We seek the pressure for which the calculated effective electron mass of Si3Ge2SnN8 (Pm) equals 0.411 mₑ within 0.004 mₑ. All runs use SCAN in VASP 6.6.1. Before these calculations, the structures had been relaxed with a different method, r2SCAN. Runs can be carried out at 0, 5, 10 and 15 GPa, and at no other setting.

At 0 GPa, the starting point, the result is 0.356 mₑ. Since the first run sat at the end of the available range and fell short of the target, the remaining candidates all lie on one side. 10 GPa is taken next and yields 0.412 mₑ. This is within the tolerance, so the search ends.